## Selection by change in volume per atom among boron-doped crystals that contain nitrogen

The 12 boron-doped crystals that contain nitrogen are searched for a change in volume per atom of -3.9 %, within 0.2 %, by calculating one candidate at a time with PET-OMat-S in UPET. Earlier calculations provide the distance to the site's neighbours of every candidate, listed below.

```
candidate,crystal structure,defect,mean distance to neighbours (Å)
Hf3VN4,Cmmm,"B-doped, cell of 32 atoms",2.23
Al5InN6,Cm,"B-doped, cell of 24 atoms",1.72
TaNbN,P31m,"B-doped, cell of 27 atoms",2.22
Si2Ge3SnN8,Imm2,"B-doped, cell of 28 atoms",2.06
Hf2TiCN2,P3m1,"B-doped, cell of 24 atoms",2.25
Ti2InN,P6_3/mmc,"B-doped, cell of 32 atoms",2.16
ZrTiCN,P4mm,"B-doped, cell of 32 atoms",2.25
Si3Ge3N8,R-3m,"B-doped, cell of 28 atoms",1.94
Ge3N4,I-43d,"B-doped, cell of 28 atoms",1.61
Si3GeSn2N8,Imm2,"B-doped, cell of 28 atoms",1.87
Ta3CN2,R32,"B-doped, cell of 24 atoms",2.27
TaNbN2,P-6,"B-doped, cell of 36 atoms",2.20
```

Earlier results for boron-doped crystals that contain nitrogen show that a larger distance to the site's neighbours mostly goes with a larger change in volume per atom. This guides the choice among the candidates.

First candidate: B-doped Hf3VN4, giving 1.2 %. The result is too high, so B-doped Ge3N4 follows, with a smaller distance to the site's neighbours of 1.61 Å. It yields -3.8 %. The result is within the tolerance, and this crystal is the one sought.